A target density among crystals that contain titanium

The question is which of 11 crystals that contain titanium reaches a density of 5.53 g/cm³, to within 0.40 g/cm³. Each candidate is calculated separately with SCAN+rVV10, using VASP 6.6.1.

We already know the mean atomic mass of each candidate. These values are listed here.

| candidate | mean atomic mass (u) |
|---|---|
| TiTa2N (P4/nmm) | 105.94 |
| TiPtGe (half-Heusler) | 105.19 |
| TiN (Pm-3m) | 30.94 |
| TiS2 (P4_2/mnm) | 37.33 |
| TiTaPb2O6 (P4/mmm) | 73.92 |
| Ti5Ir3 (P4/mmm) | 102.00 |
| Ti5NbC3 (P31m) | 40.92 |
| TiN (WC type) | 30.94 |
| TiTe2 (R3m) | 101.02 |
| MgTiPt2 (P4/mmm) | 115.58 |
| ZrTiN2O (I4mm) | 36.62 |

To decide which candidate to try, we use what is known about crystals that contain titanium. Earlier results show that those with a higher mean atomic mass mostly have a higher density. We start with TiTa2N, which gives 12.71 g/cm³. To lower the result, we choose a lower mean atomic mass. The candidate ZrTiN2O (36.62 u) gives 3.84 g/cm³. Linear estimate: a mean atomic mass of about 49.83 u. Nearest candidate left: Ti5NbC3, with 40.92 u. Result: 5.15 g/cm³. This result is within the tolerance, so this is the crystal being sought.